Among 8 crystals of three elements, the one with a Debye temperature of 566.7 K, within 10.0 K, is sought. Candidates are calculated one after another with PET-OMAD-S, using UPET 0.3.1. The mean nearest-neighbour distance of each candidate, known from earlier calculations, is listed in the following table.

\begin{tabular}{lr}
\hline
candidate & mean nearest-neighbour distance (Å) \\
\hline
TaNbN2 (P-6) & 2.075 \\
GaAl3As4 (P-4m2) & 2.458 \\
PdPtGe2 (Pmc2\_1) & 2.483 \\
TiB12C2 (R-3m) & 1.674 \\
YScCu2 (P4/mmm) & 2.876 \\
Ag3PtSn4 (P2/m) & 2.750 \\
CdPb5S6 (C2/m) & 2.816 \\
Hf3NbN4 (C2/m) & 2.211 \\
\hline
\end{tabular}

The choice was guided by a trend found in earlier results for crystals of three elements: where the mean nearest-neighbour distance is larger, the Debye temperature is mostly lower.

The search begins with GaAl3As4, which gives 348.9 K.

This result is too low, so a crystal with a smaller mean nearest-neighbour distance is taken next: Hf3NbN4, with 2.211 Å. It gives 510.7 K.

A linear estimate from the last two results places the target near a mean nearest-neighbour distance of 2.126 Å. The closest remaining candidate is TaNbN2 (2.075 Å), which gives 562.5 K.

Its value lies within the tolerance, and it is thus the crystal sought.